The question here is at which biaxial strain in the (0001) plane the volume per atom of Al2O3 (R-3c) reaches 9.159 Å³, within 0.040 Å³. We answer it with SevenNet-0 calculations in SevenNet 0.13.0. Keep in mind that calculations can be run only at -3, -1.5, 0, +1.5 and +3 %, so the answer has to be one of these settings.

A first run at 0 % yields 8.756 Å³. The result so far is too low, and stretching a crystal usually gives it more volume. On that basis the search continues with +1.5 %, which returns 8.947 Å³. Drawing a straight line through the last two results, we expect the target at about +3.2 %. The nearest setting we can use is +3 %, and it gives 9.140 Å³. Since this is within the tolerance, we stop here.